### The volume per atom as a selection criterion for crystals of space group Pm

Out of 9 crystals of space group Pm we seek one whose volume per atom is 28.389 Å³ to within 0.700 Å³, computing the volume per atom for one candidate at a time with PET-MAD-S 1.6 in UPET. The following table lists the candidates with their mean atomic mass, which is known beforehand.

\begin{tabular}{lr}
\hline
candidate & mean atomic mass (u) \\
\hline
Ge5SnTe6 & 104.0 \\
CoNi3Si2Ge2 & 54.6 \\
Si3GeSn2Sb8 & 97.7 \\
Zr4GeSb7 & 107.5 \\
ZrTiH2 & 35.3 \\
MgZn2CdSe4 & 72.9 \\
Al4SbAsP2 & 45.8 \\
Zr2Hf2Si3Ge & 87.0 \\
SiGe5P8 & 45.6 \\
\hline
\end{tabular}

In earlier results for crystals of space group Pm, those with a higher mean atomic mass mostly also had a larger volume per atom. This trend is used to decide which candidate to try next.

Candidate 1 is ZrTiH2, giving 11.501 Å³. Because the last result falls short of the target, Ge5SnTe6 is taken next for its higher mean atomic mass of 104.0 u. Its result is 28.879 Å³. With this the search is complete. This crystal meets the target of 28.389 Å³ within the tolerance.